The minimum direct gap of crystals of space group Cm and the search for a target value

For 11 crystals of space group Cm, a minimum direct gap of 0.59 eV is sought, within 0.10 eV. One candidate at a time is calculated, using PBE in Quantum ESPRESSO.

Earlier work provides mean nearest-neighbour distance for each candidate, as listed in the following table.

```
candidate,mean nearest-neighbour distance (Å)
AlGa3P4,2.3821
ZnGeSn2O4,2.0553
YAl2In2N5,1.9980
TaNbAl2O8,1.8475
ZnCd2Se2S,2.4746
Al4GaInN6,1.9248
ScAl3N4,1.9251
Cd5HgS6,2.5714
Al2GaN3,1.9131
Lu2AlGaO6,1.9307
Ge3TeSeS,2.6142
```

For crystals of space group Cm, earlier results indicate that a larger mean nearest-neighbour distance mostly goes with a smaller minimum direct gap. The candidates are chosen with this in mind. First, YAl2In2N5 is calculated. The result is 1.31 eV. Too high a value is found. Next comes ZnGeSn2O4, whose mean nearest-neighbour distance is larger, at 2.0553 Å. The result is 1.83 eV. The rule of thumb fails for ZnGeSn2O4. Its result lies further from the target. The mean nearest-neighbour distance alone is not enough. The search proceeds. Since the value is too high, we move to a larger mean nearest-neighbour distance and calculate AlGa3P4 (2.3821 Å), which yields 1.39 eV. This is too high. So a crystal with a larger mean nearest-neighbour distance is taken next: Cd5HgS6, with 2.5714 Å. It gives 0.70 eV. By a linear estimate, a mean nearest-neighbour distance of about 2.6016 Å is needed. The closest remaining candidate is Ge3TeSeS (2.6142 Å). The result is 0.61 eV. The crystal sought has therefore been found.